The question here is which of 10 crystals of space group P4/mmm reaches a density of 3.20 g/cm³, give or take 0.30 g/cm³. We calculated the density one candidate at a time, using PBE in Quantum ESPRESSO. Here is the mean atomic mass of each candidate, which is known before the search starts.

| candidate | mean atomic mass (u) |
|---|---|
| ZrHfGe2 | 103.7 |
| Ba2HfPbO6 | 75.6 |
| Ni6PbSb | 85.1 |
| SiH2Se | 27.3 |
| CsPbIF2 | 101.0 |
| BaSrZr2O6 | 50.3 |
| Cs2BaPbCl6 | 82.3 |
| NaZr2BiO6 | 51.0 |
| CuPt | 129.3 |
| CoNi9Pt2 | 81.4 |

Earlier results for crystals of space group P4/mmm show that those with a higher mean atomic mass mostly have a higher density. We used this to guide which candidate to try. We started with ZrHfGe2, which gives 8.49 g/cm³. The result is too high. Ba2HfPbO6, with a mean atomic mass of 75.6 u, is a candidate with a lower mean atomic mass, and it gives 8.08 g/cm³. Since this is too high, the next candidate should have a lower mean atomic mass. We chose SiH2Se (27.3 u) and got 3.27 g/cm³. That is close enough, so this is the one.